At which strain along [010] under uniaxial stress does KSn3P3 (Pnma) have a volume per atom of 29.33 Å³? A deviation of up to 0.01 Å³ is accepted. The search uses PBE calculations run in VASP. Only the settings -3.6, -2.4, -1.2 and 0 % are available for runs.

The first setting is 0 %. It yields 29.46 Å³.

The current value is too high. It is known that stretching a crystal usually gives it more volume. The next setting is chosen on that basis. The run uses -2.4 %. It gives 29.33 Å³.

The tolerance is met. The search concludes with two runs in total.